## The biaxial strain in the (0001) plane at which AlGa2PN2 (P3m1) reaches the wanted in-plane stress

In this part we want to find the biaxial strain in the (0001) plane at which the in-plane stress of AlGa2PN2 (P3m1) reaches 3.52 GPa, within 0.40 GPa. To answer this we ran calculations with PET-MAD-S 1.6 in UPET. Only the settings -1.5, -0.75, +0.75 and +1.5 % were possible for the runs.

The run at -1.5 % comes out at -3.93 GPa. Our current value is too low. From physics we expect that more stretching needs more tensile stress. Following that, we chose -0.75 %, and it gave -1.90 GPa. From a straight line through the last two runs we expect the target at about +1.25 %. The nearest setting is +1.5 %, giving 3.75 GPa. That lies within the tolerance of the target, so no more runs are needed.